Tuning the volume per atom of MgZnTe2 (P3m1) by biaxial strain in the (11-20) plane

Runs with PBEsol in VASP are used to find the biaxial strain in the (11-20) plane at which MgZnTe2 (P3m1) reaches a volume per atom of 31.74 Å³. A deviation of up to 0.09 Å³ is accepted. Calculations can be done for 0, +1.5, +3 and +4.5 % and for no other setting.

A run at 0 % comes first. It gives 30.61 Å³. So far the result is too low. Since stretching a crystal usually gives it more volume, the next run uses +3 %. The result is 31.71 Å³. The result lies within the tolerance. No further runs are needed.